Using PET-OMat-S+D3(BJ) in UPET, we look for the share of Se replaced by Te at which Cd2SeS (P3m1) reaches a lattice parameter a of 4.288 Å, allowing 0.007 Å either way. Only a fixed set of settings is available for runs, namely 0, 33.3, 66.7 and 100 %.

The first run, at 100 %, gives 4.371 Å. With the first run at one end of the range and its value too high, the remaining choices all lie on one side. Running 33.3 % gives 4.283 Å. This is close enough to the target of 4.288 Å, which ends the search after two runs.